# Setting the mean nearest-neighbour distance of ZrHfNb2O8 (Amm2) through the biaxial strain in the (001) plane

The question is at which biaxial strain in the (001) plane the mean nearest-neighbour distance of ZrHfNb2O8 (Amm2) reaches 2.0423 Å, within 0.0020 Å. I answer it with PBEsol calculations in VASP 6.6.1. The available runs cover -2, -1, 0, +1 and +2 %, with nothing in between.

The first run, at 0 %, gives 2.0522 Å.
At this point the result is too high, and stretching a crystal usually moves its atoms apart. That points to -1 %, and the run there gives 2.0427 Å.
That result is close enough to 2.0423 Å, and the search ends after two runs.